Searching among crystals of space group Cm that contain sulfur for a given effective hole mass

Using r2SCAN in the unnamed plane-wave code, we calculate the effective hole mass of one candidate after another from 11 crystals of space group Cm that contain sulfur until one comes within 0.030 mₑ of 0.278 mₑ. Each candidate's band gap, known from earlier work of this kind, is given in the table that follows.

```
candidate    band gap (eV)
K2Na2H4SeS3            3.5
GaCd2AgSe3S            1.0
Cd6Te3Se2S             1.0
Zn4Cd2Se3S3            1.6
Mg2Zn4Te3S3            1.2
Cd3HgTe2SeS            0.5
MgCd2Hg3S6             0.8
Hf4TeSe2S5             0.3
Zn2AlAgSe3S            1.8
Ag10SbPS8              1.1
Na3Y3Se5S              2.3
```

Among crystals of space group Cm that contain sulfur, a larger band gap has mostly gone together with a larger effective hole mass in earlier results, and this is used to choose among the candidates.

Starting with Zn4Cd2Se3S3, we obtain an effective hole mass of 0.342 mₑ. As the result lies above the target, the next choice is Mg2Zn4Te3S3, with a smaller band gap of 1.2 eV. It gives 0.372 mₑ. With Mg2Zn4Te3S3 the value moved in the wrong direction, which shows that band gap does not decide everything. The search continues. As the result lies above the target, the next choice is GaCd2AgSe3S, with a smaller band gap of 1.0 eV. It gives 0.334 mₑ. From the last two results, a straight line suggests a band gap of about 0.7 eV. The remaining candidate closest to this is MgCd2Hg3S6 (0.8 eV), giving 0.253 mₑ. That matches the target, 0.278 mₑ, and the search ends here.